Biaxial strain in the (0001) plane and the mean nearest-neighbour distance of TaSiC2 (P3m1): locating a target value

Exercise: at which biaxial strain in the (0001) plane does the mean nearest-neighbour distance of TaSiC2 (P3m1) reach 1.9915 Å, within 0.0010 Å? We answer this with calculations using PBE in VASP 6.6.1. The runs can be done at 0, +1.5, +3 and +4.5 %. No other settings are possible.

At 0 %, the first calculation gives 1.9686 Å. We have a value that is too low. It is known that stretching a crystal usually moves its atoms apart. This points to +1.5 % as the next setting. That run gives 1.9784 Å. Fit a straight line to the last two points. The target falls at about +3.5 %. So the next run is at +3 %. It gives 1.9851 Å. A linear estimate from the last two runs gives about +4.4 %. The nearest available setting is +4.5 %. There we get 1.9913 Å. That is within the tolerance, and no further run is needed.